Find the number of layers for which the minimum direct gap of Sn2SeS (Pmc2_1) equals 1.660 eV, within 0.020 eV. The calculations use HSE06@PBE and run in GPAW. The structures used here come from an earlier relaxation with rev-vdW-DF2. The runs can be done at 1, 2, 3 and 4 layers. No other settings are possible.

First, a run at 3 layers. This gives 1.510 eV. This is too low. One run does not show which way to go. So a second run is made at 1 layer. It gives 1.816 eV. The target lies between the results at 1 layer and 3 layers. So the next run is at 2 layers, between the two. It gives 1.667 eV. That is within the tolerance, and no further run is needed.